**A screen of crystals that contain indium by elastic constant C11**

Which of 12 crystals that contain indium has an elastic constant C11 of 62.0 GPa, within 9.0 GPa? The elastic constant C11 is calculated with PBE in the unnamed code, one candidate at a time.

The table below lists the formation energy of each candidate, taken from earlier calculations.

```
candidate	formation energy (eV/atom)
InBSb2 (R3m)	0.43
GaInO3 (P6_3/mmc)	-1.69
Sc3InO6 (R-3)	-3.00
ScInO3 (R32)	-2.50
In7Mo (Im-3m)	0.33
InAuSb2 (P-4m2)	0.04
YInO3 (R32)	-2.50
Al2InCuO4 (P-6m2)	-2.08
GaInBAs3 (P3m1)	0.07
AlInP2 (P3m1)	-0.40
In2BSb2P (P3m1)	0.22
In2CO (P3m1)	-0.07
```

Within crystals that contain indium, the elastic constant C11 has mostly been lower where the formation energy is higher, according to earlier results. This rule, limited to crystals that contain indium, steers the choice of candidates.

We begin with YInO3. Its elastic constant C11 comes out as 242.6 GPa. That is too high, so the next candidate has a higher formation energy: In2CO, with −0.07 eV/atom. It gives 152.2 GPa. Since the result lies above the target, we turn to a crystal with a higher formation energy. This is InBSb2, at 0.43 eV/atom, and it gives 66.9 GPa. This is close enough to 62.0 GPa, so this crystal is the answer to the search.